# Finding the share of S replaced by Se that gives NaBiS2 (I4_1/amd) the wanted density

This page tracks a search: what share of S replaced by Se brings the density of NaBiS2 (I4_1/amd) to 6.02 g/cm³, to within 0.05 g/cm³? The calculations use LDA in VASP. We pick the answer from 0, 25, 50, 75 and 100 %, because those are the only settings we can run.

Starting at 75 %, we obtain 6.24 g/cm³. Since the value is too high and one point gives no direction, we add a run at 50 %, which yields 6.02 g/cm³. With this result inside the tolerance, the search is complete.